The goal is a volume per atom of 22.961 Å³ for SiGe3 (R3m), give or take 0.050 Å³. The question is what biaxial strain in the (10-10) plane gets there. We use PBE calculations in GPAW 26.7.0 to find out. Runs were possible at a fixed set of settings only. These were -3, -2, -1 and 0 %.

A first calculation at −2 % gives 22.307 Å³. The current value is too low. Here the physics helps, since stretching a crystal usually gives it more volume. The next setting is therefore −1 %. It gives 22.652 Å³. A linear estimate puts the target at roughly −0.1 %. We try 0 %, the nearest setting, and get 22.993 Å³. The value is within the tolerance. No further runs are needed.